**Finding the biaxial strain in the (001) plane that gives Zn3HgTe2Se2 (Pmm2) a target in-plane stress**

At which biaxial strain in the (001) plane does the in-plane stress of Zn3HgTe2Se2 (Pmm2) reach 0.4 GPa, within 0.1 GPa? This is answered here by calculations with r2SCAN in VASP. For reference, the available settings are -1, -0.5, +0.5 and +1 %, and no others.

The first run, at −1 %, gives −0.7 GPa.
It is known that more stretching needs more tensile stress. With the current value too low, the next setting to try is −0.5 %, which yields −0.3 GPa.
A linear estimate from the last two runs puts the target near +0.38 %. The closest setting that can be used is +0.5 %, and it gives 0.3 GPa.
This lies within the tolerance, so the search ends after three runs.